This search covers 15 crystals that contain cadmium. The target is a mean nearest-neighbour distance of 2.425 Å, within 0.030 Å, calculated with AM05 in SIESTA for one candidate at a time. The mean atomic mass is already known for each candidate and is listed below.

```json
[
  {"candidate": "MgCd", "structure": "Pmma", "mean atomic mass (u)": 68.4},
  {"candidate": "Cd3TeSeS", "structure": "Cm", "mean atomic mass (u)": 96.0},
  {"candidate": "MgCdO2", "structure": "P4/mmm", "mean atomic mass (u)": 42.2},
  {"candidate": "Cd3PbTe4", "structure": "Amm2", "mean atomic mass (u)": 131.9},
  {"candidate": "Zn3CdO4", "structure": "P-43m", "mean atomic mass (u)": 46.6},
  {"candidate": "CdAu", "structure": "R-3m", "mean atomic mass (u)": 154.7},
  {"candidate": "La6InCdC2", "structure": "P4/mmm", "mean atomic mass (u)": 108.5},
  {"candidate": "ZnCd3TeSe3", "structure": "Amm2", "mean atomic mass (u)": 95.9},
  {"candidate": "Zn3CdAu4", "structure": "R-3m", "mean atomic mass (u)": 137.1},
  {"candidate": "BaCd2S3", "structure": "Cmmm", "mean atomic mass (u)": 76.4},
  {"candidate": "CdF2", "structure": "fluorite", "mean atomic mass (u)": 50.1},
  {"candidate": "ZnCdTe2", "structure": "R3m", "mean atomic mass (u)": 108.2},
  {"candidate": "CdCu2SnTe2S2", "structure": "Fmm2", "mean atomic mass (u)": 84.7},
  {"candidate": "CdAg", "structure": "CsCl type", "mean atomic mass (u)": 110.1},
  {"candidate": "In2CdTe4", "structure": "I-4", "mean atomic mass (u)": 121.8}
]
```

Earlier results for crystals that contain cadmium show that those with a higher mean atomic mass mostly have a larger mean nearest-neighbour distance. This guides the choice of candidates. For the first candidate, Zn3CdAu4, the mean nearest-neighbour distance is found to be 2.776 Å. The value lies above the target. The next candidate has a lower mean atomic mass: Cd3TeSeS, at 96.0 u, which gives 2.615 Å. From a straight line through the last two points, a mean atomic mass of about 47.5 u is expected to meet the target. Zn3CdO4 comes closest at 46.6 u and gives 2.004 Å. A linear estimate places the target at a mean atomic mass of about 80.6 u. Among the remaining candidates, CdCu2SnTe2S2 is nearest with 84.7 u, and its result is 2.432 Å. This matches the target of 2.425 Å within the tolerance, so the search is complete.